This page tracks a search through 14 crystals of space group R3m for a shear modulus of 57 GPa within 4 GPa, with each candidate calculated separately in MACE at the MACE-MPA-0 level. For each candidate, the volume per atom is known from earlier work, and the table below summarises it.

```
candidate,volume per atom (Å³)
ZrHf4C4N,12.48
Cd2TeS,31.29
In5B2Sb7,31.02
NaScPBr,24.16
HfCoSi2Ge2,16.25
Si7GeSnC7,12.33
SiPb3,35.79
Sc2Hf3BC4,13.15
Ga7As3P4,22.03
HfTaVC2,12.56
Li4Au2SiSn,15.83
Li4In2CoCu,15.57
Zn3Cd2Se4S,25.48
GeSnTeSe,28.62
```

Among crystals of space group R3m, a larger volume per atom has mostly gone together with a lower shear modulus in earlier results. We use this to choose the next candidate.

The search begins with GeSnTeSe, at 14 GPa. Because the result is too low, we choose Ga7As3P4 next, whose volume per atom of 22.03 Å³ is smaller. Its value is 40 GPa. A linear estimate based on the last two results points to a volume per atom of about 17.72 Å³. Among the candidates still open, HfCoSi2Ge2 (16.25 Å³) is nearest, giving 55 GPa. That matches the target of 57 GPa closely enough, and this crystal is the one the search was after.